Here I looked for the thickness of a hydrogen-capped film with (11-20) faces that gives Si3Ge (P3m1) a minimum direct gap of 1.598 eV, allowing a deviation of 0.100 eV. All runs used PBE in the unnamed plane-wave code. Keep in mind that we can only run the calculations at 3.9, 7.8, 11.7 and 15.6 Å, so the answer has to be one of those settings.

The first run, at 3.9 Å, gives 3.147 eV. Starting at an extreme setting has a useful consequence here: the value was too high, so every remaining candidate lies on the same side. The next run used 7.8 Å and returned 2.110 eV. Still not there, although the change went the right way. The next setting is 11.7 Å, further on, and it gives 1.563 eV. That is within the tolerance, so the search stops here.